## Net spin moment per atom across elemental crystals: looking for a match to the target

The goal here is to find, among 14 elemental crystals, one with a net spin moment per atom of 4.6 μB, within 0.2 μB. Candidates were calculated one after another with PBEsol in FLEUR MaX-R8.1. Below, each candidate is listed with its density of states near the Fermi level as found in earlier calculations.

| candidate | DOS within 0.2 eV of the Fermi level (states/eV per atom) |
|---|---|
| Dy (R-3m) | 14.1 |
| Co (hcp) | 0.8 |
| Nd (hcp) | 5.8 |
| Co (P6_3/mmc) | 0.9 |
| Co (fcc) | 1.1 |
| Tb (hcp) | 6.4 |
| Fe (fcc) | 1.6 |
| Fe (bcc) | 0.9 |
| Co (Fd-3m) | 1.2 |
| Pr (hcp) | 6.0 |
| Ni (bcc) | 1.7 |
| Dy (hcp) | 14.4 |
| Mn (bcc) | 2.0 |
| Ni (I4/mmm) | 1.4 |

Earlier results for elemental crystals show that those with a higher density of states near the Fermi level mostly have a larger net spin moment per atom. This guides the choice of the next candidate. The first candidate is Mn, whose net spin moment per atom comes out at 0.7 μB. That is too low, so a crystal with a higher density of states near the Fermi level comes next: Dy (hcp), with a density of states near the Fermi level of 14.4 states/eV per atom. It gives 4.7 μB. This crystal meets the target of 4.6 μB and is the one we wanted. The search took two runs.